## Screening of crystals that contain hafnium by Fermi velocity

From a set of 8 crystals that contain hafnium, a crystal with a Fermi velocity of 11.097 ×10⁵ m/s, allowing a deviation of 0.200 ×10⁵ m/s, is to be found. Each candidate is calculated individually in GPAW at the MS2 level. The crystal structures used here had been relaxed beforehand with PBEsol.

The following table gives the known mean atomic mass of every candidate.

```
candidate,mean atomic mass (u)
HfInAg2 (Heusler),127.26
HfAl (WC type),102.74
HfN (rock salt),96.25
HfInCu2 (Heusler),105.10
Hf2GeSn (R3m),137.08
ZrHf (WC type),134.86
HfCrN2 (P4/mmm),64.62
HfInRh2 (Heusler),124.78
```

For crystals that contain hafnium, it is known from earlier results that a higher mean atomic mass is mostly accompanied by a lower Fermi velocity. This trend is used to select the next candidate.

The first candidate is ZrHf, for which a Fermi velocity of 3.644 ×10⁵ m/s is obtained. The last result falls short of the target. A candidate with a lower mean atomic mass is therefore calculated: HfN (96.25 u), which yields 11.191 ×10⁵ m/s. This crystal is therefore accepted as the one looked for, and the search is concluded.